At which biaxial strain in the (0001) plane does the density of Cd2TeSe (P3m1) reach 5.789 g/cm³, within 0.020 g/cm³? PBEsol calculations in VASP 6.6.1 are used to find out. Calculations are available only at -1.5, 0, +1.5 and +3 %.

The search begins at 0 %, with a result of 5.745 g/cm³. The value so far is too low. Since stretching a crystal usually lowers its density, the next run uses -1.5 %, which gives 5.846 g/cm³. The search ends without a match. The results at -1.5 % and 0 %, which are neighbours among the available settings, bracket 5.789 g/cm³, yet both fall outside the tolerance. 0 % comes closest, at 5.745 g/cm³. Linear interpolation puts the target near -0.7 %.